We wanted to find the strain along [0001] under uniaxial stress at which the density of Al4Pt3Ir (R3) came to 12.80 g/cm³, within 0.01 g/cm³, and answered this with PBEsol calculations in VASP. Only -2, -1, 0, +1 and +2 % were open to calculation, so the answer had to be chosen from among these values.

At 0 %, the first calculation gave 12.83 g/cm³. The result so far was too high. Since stretching a crystal usually lowers its density, the next run used +1 %, which gave 12.79 g/cm³. The result was close enough to 12.80 g/cm³, within the tolerance, and the search stopped here.